## Finding the biaxial strain in the (001) plane that gives TaWMo2 (P2/m) the wanted volume per atom

Using VASP 6.6.1 with PBE, I searched for the biaxial strain in the (001) plane at which the volume per atom of TaWMo2 (P2/m) comes to 16.78 Å³, within 0.03 Å³. Calculations were possible at -2, -1, 0, +1 and +2 %, and at no other settings.

Starting at 0 % gives 16.43 Å³. The value so far is too low. Since stretching a crystal usually gives it more volume, the next run goes to +1 %, which gives 16.61 Å³. The last two runs, joined by a straight line, hit the target at roughly +1.9 %. +2 % is the nearest setting I can use, and it gives 16.79 Å³. That is within the tolerance, so the search stops here.